The task is to identify which of 12 crystals that contain silver has a mean nearest-neighbour distance of 2.090 Å within 0.030 Å. Candidates are calculated one after another with revTPSS, using VASP.

The following table gives the known mean atomic mass of each candidate.

```json
[
  {"candidate": "MgAgSb", "structure": "half-Heusler", "mean atomic mass (u)": 84.6},
  {"candidate": "Ca2Ag2SbAs", "structure": "Pmm2", "mean atomic mass (u)": 82.1},
  {"candidate": "Ag3P", "structure": "ReO3 type", "mean atomic mass (u)": 88.6},
  {"candidate": "Cs2YAgI6", "structure": "Fm-3m", "mean atomic mass (u)": 122.4},
  {"candidate": "Ag3SbO4", "structure": "P-43n", "mean atomic mass (u)": 63.7},
  {"candidate": "InAg3", "structure": "Cu3Au type", "mean atomic mass (u)": 109.6},
  {"candidate": "Cs2YAgF6", "structure": "Fm-3m", "mean atomic mass (u)": 57.7},
  {"candidate": "LiAgSe", "structure": "half-Heusler", "mean atomic mass (u)": 64.6},
  {"candidate": "AgBiO2", "structure": "R-3m", "mean atomic mass (u)": 87.2},
  {"candidate": "AlAgTe2", "structure": "I-42d", "mean atomic mass (u)": 97.5},
  {"candidate": "LiAgB2S4", "structure": "I-4", "mean atomic mass (u)": 33.1},
  {"candidate": "NaLi2AgSe2", "structure": "P-4m2", "mean atomic mass (u)": 50.4}
]
```

Candidates were chosen with reference to earlier results for crystals that contain silver, which show that a higher mean atomic mass mostly goes with a larger mean nearest-neighbour distance. The search is started with Cs2YAgF6, which gives 2.426 Å. Since the value is too high, the search moves to a lower mean atomic mass. For LiAgB2S4, with 33.1 u, 2.078 Å is obtained. This crystal is thus the one sought, and no further candidates were calculated. In total, two runs were made.